### Matching a wanted density of states near the Fermi level among films with (11-20) faces

In this exercise we look among 13 films with (11-20) faces for one with a density of states near the Fermi level of 0.88 states/eV per atom, within 0.03 states/eV per atom. The density of states near the Fermi level is calculated for one candidate at a time with PBEsol in Quantum ESPRESSO. From earlier calculations we know the mean nearest-neighbour distance of each candidate, and these values are collected in the table that follows.

```
candidate         crystal structure    film  mean nearest-neighbour distance (Å)
NbN(11-20)                NiAs type   4.4 Å                                2.028
Ti2InC(11-20)              P6_3/mmc   4.7 Å                                2.247
CoNiSbAs(11-20)                P3m1   7.4 Å                                2.351
Sc2In(11-20)               P6_3/mmc  10.0 Å                                2.963
ZnSnTeC(11-20)                  R3m   5.6 Å                                2.122
Al2Co(11-20)              CdI2 type   4.1 Å                                2.366
Zr2HfNbN4(11-20)              P-6m2   7.7 Å                                2.135
HfNbCN(11-20)                 P-6m2   5.6 Å                                2.100
CrPtTe2(11-20)                P-3m1   8.4 Å                                2.674
HfWN2(11-20)                  P-6m2   4.4 Å                                2.087
Co2NiSi6(11-20)               P-3m1   3.8 Å                                2.271
IrRu(11-20)                    R-3m   9.4 Å                                2.600
TiN(11-20)                  WC type   5.7 Å                                1.983
```

The choice of candidates is guided by earlier results for films with (11-20) faces, in which a larger mean nearest-neighbour distance mostly comes with a higher density of states near the Fermi level.

We start with IrRu(11-20), whose density of states near the Fermi level comes out as 1.20 states/eV per atom. Because the value is above the target, we look for a smaller mean nearest-neighbour distance and take Co2NiSi6(11-20) (2.271 Å). Its result is 0.50 states/eV per atom. A straight line through the last two results puts the target at a mean nearest-neighbour distance of about 2.450 Å. Nearest remaining: Al2Co(11-20) (2.366 Å), which gives 0.90 states/eV per atom. That makes this crystal the one sought, and no further candidates need to be checked.